# Screening nitrogen-doped crystals for a target gap between filled and empty levels

Among 9 nitrogen-doped crystals, the search looks for one with a gap between filled and empty levels of 1.53 eV, within 0.07 eV. Each candidate is calculated separately with r2SCAN in the unnamed code.

The table below collects the change in volume per atom of all candidates, as obtained in earlier calculations.

| candidate | crystal structure | defect | change in volume (%) |
|---|---|---|---|
| MgCr2O4 | I4_1/amd | N-doped, cell of 28 atoms | −0.1 |
| SrRu2O6 | P-31m | N-doped, cell of 27 atoms | 0.1 |
| KBe2BO3F2 | R32 | N-doped, cell of 36 atoms | 0.8 |
| Cu2GeSe2S | Cmc2_1 | N-doped, cell of 36 atoms | −3.0 |
| CoSO4 | Cmcm | N-doped, cell of 36 atoms | −0.5 |
| NbAlO4 | Pbcn | N-doped, cell of 48 atoms | 0.5 |
| Na2SO4 | Fddd | N-doped, cell of 28 atoms | 1.2 |
| Ti3O | P-31c | N-doped, cell of 48 atoms | 0.1 |
| K2PtC2 | P-3m1 | N-doped, cell of 30 atoms | 0.2 |

In nitrogen-doped crystals, the gap between filled and empty levels is mostly larger when the change in volume per atom is larger, as earlier results show. The search uses this trend to pick candidates.

Calculation of N-doped MgCr2O4 comes first and gives 0.51 eV. Since the value is below the target, a crystal with a larger change in volume per atom is chosen next. This is N-doped Na2SO4, at 1.2 %, and it gives 1.52 eV. The result is close enough to the target, and the search stops at this crystal.